The density of NbCo2 (cubic Laves) is to reach 9.25 g/cm³, within 0.02 g/cm³, by choice of the biaxial strain in the (001) plane. Runs use PET-MAD-S 1.6 in UPET. No settings other than -2, -1, 0, +1 and +2 % are available for runs.

First run at 0 %: 9.44 g/cm³.

So far the result is too high, and because stretching a crystal usually lowers its density, the search moves to +1 %: 9.35 g/cm³.

By a straight line through the last two runs, the target lies near +2.1 %. At +2 %, the nearest available setting, the result is 9.26 g/cm³.

This is within the tolerance. The search is complete after three runs.